Which of 13 crystals of space group I4_1/amd has an elastic constant C44 of 52.21 GPa, within 5.00 GPa? We calculate the elastic constant C44 for one candidate at a time, with PET-OMat-S in UPET 0.3.1.

The table lists the mean nearest-neighbour distance of each candidate as obtained in earlier calculations.

\begin{tabular}{lr}
\hline
candidate & mean nearest-neighbour distance (Å) \\
\hline
NiAg & 2.7040 \\
Co3Ni2Pt & 2.4997 \\
TaVC2 & 2.1477 \\
HfCdN2 & 2.2248 \\
ScZn2 & 2.7542 \\
Si2Ge & 2.3905 \\
MnB & 1.9862 \\
HfZnN2 & 2.1906 \\
YScN2 & 2.2956 \\
TiB & 2.0966 \\
HfCuN2 & 2.1349 \\
Si2Sn & 2.4798 \\
MoB & 2.0963 \\
\hline
\end{tabular}

Among crystals of space group I4_1/amd, a larger mean nearest-neighbour distance has mostly gone with a lower elastic constant C44 in earlier results, and the choice follows this.

The first calculation, for YScN2, gives 130.57 GPa. Since the value is too high, we pick NiAg, whose mean nearest-neighbour distance is larger at 2.7040 Å. The result is 53.50 GPa. This crystal fits the target within tolerance, so the search stops here.